Searching among crystals that contain palladium for a target Fermi velocity

The aim is to find which of 12 crystals that contain palladium has a Fermi velocity of 5.7 ×10⁵ m/s, within 0.2 ×10⁵ m/s. The Fermi velocity is calculated for one candidate at a time with PBEsol in SIESTA. For each candidate, the volume per atom was already available from earlier calculations:

| candidate | structure | volume per atom (Å³) |
|---|---|---|
| NiCuPdSn | Pmmm | 14.1 |
| MgPd | CsCl type | 15.6 |
| CuPd3 | I4/mmm | 13.7 |
| HfPd3 | Cu3Au type | 15.4 |
| PdTe2 | CdI2 type | 24.4 |
| AuPd3 | Cmmm | 15.1 |
| Co2PdPt | C2/m | 12.9 |
| InPd | CsCl type | 17.4 |
| PdBi | NiAs type | 22.5 |
| MnFeNiPd | Pmmm | 12.4 |
| CuPd3 | Pmmm | 13.9 |
| Pd3Sn | Fm-3m | 15.8 |

Among crystals that contain palladium, a larger volume per atom has mostly come with a higher Fermi velocity in earlier results. The search used this to decide which candidate to try.

Co2PdPt is calculated first, with a result of 3.2 ×10⁵ m/s. Too low, so a crystal with a larger volume per atom is tried: Pd3Sn, at 15.8 Å³, which gives 8.3 ×10⁵ m/s. From a straight line through the last two results, the target should lie at a volume per atom of about 14.3 Å³. NiCuPdSn, at 14.1 Å³, is the nearest of those left and gives 5.8 ×10⁵ m/s. This crystal is therefore the one the search was looking for.